The question is which pressure brings the mean nearest-neighbour distance of TiRu (CsCl type) to 2.6066 Å, within 0.0020 Å. Calculations with PBEsol in ABINIT 10.8.3 answer it. The available settings are 0, 2.5, 5, 7.5 and 10 GPa. No others can be run.

Starting at 5 GPa yields 2.6224 Å. The value so far is too high. It is known that pressure usually brings the atoms closer together. This points to 10 GPa. The run there gave 2.6059 Å.

This is close enough to 2.6066 Å. The search is complete. For an exact 2.6066 Å, interpolation between runs suggests about 9.79 GPa.